Goal: the biaxial strain in the (001) plane at which the in-plane stress of PtIrGe2 (Pmn2_1) reaches -4.5 GPa, within 0.4 GPa. Calculations use PET-OMat-S in UPET 0.3.1. The available settings are -1.6, -0.8, +0.8 and +1.6 %. No others can be run.

Starting point: +0.8 %. Result: 2.1 GPa.

Current value: too high. Since more stretching needs more tensile stress, the search moves toward -1.6 %. The run at -1.6 % gives -4.5 GPa. This is within the tolerance. The search ends here.